Our question concerns SiC (R3m): which strain along [0001] under uniaxial stress yields an effective electron mass of 0.519 mₑ within 0.005 mₑ? We proceed by running PBE calculations in Quantum ESPRESSO. Since calculations could be done at -3.6, -2.4, -1.2 and 0 % only, the question must be answered among these values.

We begin at −2.4 % and obtain 0.423 mₑ.

We are below the target, but one result is not enough to fix the direction. A run at −1.2 % gives 0.445 mₑ.

That was in the right direction but fell short, so the next run is at 0 %, further along, which gives 0.516 mₑ.

This lies within the tolerance, so 0.519 mₑ counts as reached after three runs in total.